## A target density among crystals that contain iron

Among 11 crystals that contain iron, I searched for one whose density is 7.61 g/cm³ to within 0.20 g/cm³. Each candidate was calculated separately with PBEsol in VASP 6.6.1. The table below lists the mean atomic mass of each candidate, which was already known.

| candidate | structure | mean atomic mass (u) |
|---|---|---|
| LaNdFeO4 | I4mm | 58 |
| Cr3GaFe3Bi | Pm | 75 |
| MnFe2CoB2 | Cm | 41 |
| FePb2N2 | I4/mmm | 100 |
| Fe3Si | Fm-3m | 49 |
| In2FeF4 | I4/mmm | 52 |
| MnCr4FeS8 | F-43m | 41 |
| NaLiFe2Sb2 | P4mm | 64 |
| Sc2AlFeO6 | Fm-3m | 27 |
| MgFePbH6 | F-43m | 33 |
| Mn6Fe3Si2Ge | P-3m1 | 52 |

To choose among the candidates, I rely on earlier results for crystals that contain iron, which show that those with a higher mean atomic mass mostly have a higher density. I began with MgFePbH6, whose density I calculated as 5.95 g/cm³. The result is below the target. Next came Fe3Si, with a higher mean atomic mass of 49 u, which gave 7.67 g/cm³. This is the crystal the search was meant to find, and no further candidates need checking.